The task is to find which of 14 crystals that contain gallium has a minimum direct gap of 1.029 eV, to within 0.060 eV. Calculations with LDA in the unnamed plane-wave code give the minimum direct gap of one candidate at a time. Earlier calculations supply the mean nearest-neighbour distance for all candidates, and the table below lists them.

\begin{tabular}{lrr}
\hline
candidate & structure & mean nearest-neighbour distance (Å) \\
\hline
GaCuO2 & P6\_3/mmc & 1.855 \\
Ga2In2N3F3 & R3 & 1.959 \\
GaN & P-6m2 & 1.833 \\
Al2Ga2As3P & R3m & 2.393 \\
AlGa2P3 & Cc & 2.339 \\
Ga2AsP & R3m & 2.357 \\
AlGa3P4 & P-43m & 2.339 \\
ScAlGa2S6 & R3 & 2.367 \\
ZnGa2SiO6 & I4/m & 1.786 \\
AlGa2Sb3 & P3m1 & 2.624 \\
Ga2In2Se3S & P3m1 & 2.502 \\
GaAlN2 & Cm & 1.891 \\
GaAlP2 & P-4m2 & 2.343 \\
ScAlGa2Se6 & R3 & 2.504 \\
\hline
\end{tabular}

The choice follows a trend from earlier results for crystals that contain gallium: those with a larger mean nearest-neighbour distance mostly have a smaller minimum direct gap.

For the first candidate, AlGa2P3, the calculation gives 1.821 eV. Too high, so we pick a crystal with a larger mean nearest-neighbour distance. The choice is AlGa2Sb3, at 2.624 Å, which gives 0.200 eV. From the last two results, a linear estimate places the target at a mean nearest-neighbour distance of about 2.478 Å. We choose Ga2In2Se3S, whose mean nearest-neighbour distance of 2.502 Å is nearest, and obtain 0.386 eV. To raise the result, the next candidate is Ga2AsP, whose mean nearest-neighbour distance of 2.357 Å is smaller. It gives 1.027 eV. This crystal is the one the search looks for, so the search ends.